# Finding the thickness of a film with (0001) faces at which SiO2 (P3_221) reaches a wanted electron affinity

Question: for which thickness of a film with (0001) faces is the electron affinity of SiO2 (P3_221) equal to 4.19 eV, within 0.01 eV? I settle it with calculations at the HSE06@PBE level in GPAW 26.7.0. The structures used here had already been relaxed with PBEsol. Only the following settings can be computed: 5.4, 9.1, 12.7 and 16.3 Å.

Starting at 12.7 Å, I get 4.03 eV.

Since the result is too low and a single run shows no direction, I add a run at 9.1 Å. It yields 4.10 eV.

Still not far enough. I move on to 5.4 Å and obtain 4.19 eV.

With this I have met the target of 4.19 eV after three runs.